# Tuning the in-plane stress of Zr3HfO8 (I-42m) by biaxial strain in the (110) plane

At what biaxial strain in the (110) plane does Zr3HfO8 (I-42m) have an in-plane stress of -4.99 GPa, within 0.40 GPa? PBEsol runs in the unnamed plane-wave code are used to find out. Runs are possible only at -1.5, -0.75, +0.75 and +1.5 %.

Run one: +1.5 %, giving 3.86 GPa. Because more stretching needs more tensile stress, a value that is too high calls for a move toward -0.75 %. There the result is -2.29 GPa.

By a linear estimate, the target lies near -1.74 %. The next run uses the nearest setting, -1.5 %, and returns -4.79 GPa. Here the search ends, since the result is within the tolerance.